**Finding the strain along [100] under uniaxial stress at which CaZn2Cu3 (Cmmm) has the desired uniaxial stress**

For CaZn2Cu3 (Cmmm), the strain along [100] under uniaxial stress is sought at which the uniaxial stress equals −2.26 GPa to within 0.30 GPa. The calculations use PBEsol in VASP. The runs are restricted to the settings -3, -1.5, +1.5 and +3 %. Intermediate values cannot be computed.

At +1.5 %, the first calculation yields 1.29 GPa. It is known that more stretching needs more tensile stress. With the current value too high, this points to −1.5 % as the next setting, which gives −1.54 GPa. Moving in the same direction, the next run is made at −3 %, since the last step fell short. The result is −3.13 GPa. The settings −3 % and −1.5 % are adjacent, and the target, −2.26 GPa, falls between their results. Neither lies within the tolerance, so the search ends without a match. The nearest result is that of −1.5 %, −1.54 GPa. Linear interpolation places the target at about −2.2 %.